Using VASP 6.6.1 with r2SCAN+rVV10, runs for SnSeS (P3m1) at different values of pressure are made until the band gap comes within 0.02 eV of 0.80 eV. The geometries used here come from an earlier relaxation with PBE+D3(BJ). Runs can be done at 0, 1, 2, 3 and 4 GPa only.

At 4 GPa, the first calculation returns 0.65 eV.

Since the opening run already used the extreme setting and fell short, the search can only move one way from here. Running 2 GPa next: 0.80 eV.

Close enough to 0.80 eV. Done after two runs.